# Finding the biaxial strain in the (0001) plane that gives MoTeSe (P6_3mc) a target in-plane stress

We want the in-plane stress of MoTeSe (P6_3mc) to come to 1.824 GPa, give or take 0.200 GPa, and we look for the biaxial strain in the (0001) plane that does this. Each run is a PET-OMat-S+D3(BJ) calculation in UPET. Keep in mind that runs are possible only at -1, -0.5, +0.5 and +1 %.

The first run, at -0.5 %, gives -0.959 GPa. The value so far is too low. Since more stretching needs more tensile stress, the next run uses +1 %, which gives 1.832 GPa.

This is close enough to 1.824 GPa, so the search is complete after two runs. Interpolated between the runs, exactly 1.824 GPa corresponds to about +0.996 %.